Goal: a formation energy of -0.6995 eV/atom, to within 0.0200 eV/atom. The candidates are 14 crystals of space group P3m1 that contain selenium. PET-MAD-S 1.6 calculations in UPET are run for one at a time. Each candidate comes with a known mean atomic mass:

```
candidate	mean atomic mass (u)
Pb3TeSeS	143.37
Cd4Hg2Te3Se3	122.54
ZnSnTeSe	97.67
ZnPb2SeS2	103.81
MgCd2Te2Se	97.22
Hg4TeSe2S	140.00
Zn5CdTe5Se	96.36
Zn4TeSe2S	72.39
CdSnPbSe3	112.54
Zn3TeSe2	80.28
Cd4TeSe3	101.77
Cd4TeSe2S	95.91
Cd6TeSe3S2	91.92
Cd3HgTe2Se2	118.87
```

A rule from earlier results applies to crystals of space group P3m1 that contain selenium. Those with a higher mean atomic mass mostly have a higher formation energy. So the mean atomic mass guides the choice.

Candidate one is Cd3HgTe2Se2. Its calculated formation energy is -0.5505 eV/atom. Above target, so the search turns to a lower mean atomic mass. ZnSnTeSe has 97.67 u and gives -0.3766 eV/atom. ZnSnTeSe did not follow the trend. Its result lies further from the target. Clearly mean atomic mass is only part of the picture. The search goes on. Since the result was above the target, I moved to Zn3TeSe2, with a lower mean atomic mass of 80.28 u, and got -0.7495 eV/atom. Below target, so the search turns to a higher mean atomic mass. Cd6TeSe3S2 has 91.92 u and gives -0.7352 eV/atom. The value is below the target. Next is Zn5CdTe5Se, with a higher mean atomic mass of 96.36 u. It gives -0.6047 eV/atom. A straight line through the last two results puts the target at a mean atomic mass of about 93.13 u. Of those left, Cd4TeSe2S comes nearest, at 95.91 u. It gives -0.7109 eV/atom. The search ends with Cd4TeSe2S. Its value of -0.7109 eV/atom lies within the tolerance. Total: six runs.